At what strain along [110] under uniaxial stress does the density of MnSi (P2_13) come to 5.85 g/cm³ within 0.01 g/cm³? I determined this with PET-OMat-S calculations in UPET. The available runs cover 0, +1, +2 and +3 % and nothing in between.

The first run, at 0 %, gives 5.96 g/cm³. With the value too high, I used what is known from physics: stretching a crystal usually lowers its density. That pointed me to +1 %, and the run gave 5.93 g/cm³. From a straight line through the last two runs I expect the target near +3.7 %, so I go to +3 %, the closest available. The result is 5.85 g/cm³. This result meets the target within the tolerance, and three runs were enough.